Using PBEsol in the unnamed plane-wave code, we look for the biaxial strain in the (001) plane that brings the density of NiAg2Sn (Pm) to 9.89 g/cm³, within 0.01 g/cm³. We can run calculations at 0, +0.75, +1.5 and +2.25 % and at no other settings.

At 0 %, the first value obtained is 10.00 g/cm³. So far the result is too high, and we know that stretching a crystal usually lowers its density. That points to +1.5 % as the next setting. It gives 9.88 g/cm³. This meets the target of 9.89 g/cm³ within the tolerance, so no further runs are needed. An interpolation between the runs puts exactly 9.89 g/cm³ at roughly +1.375 %.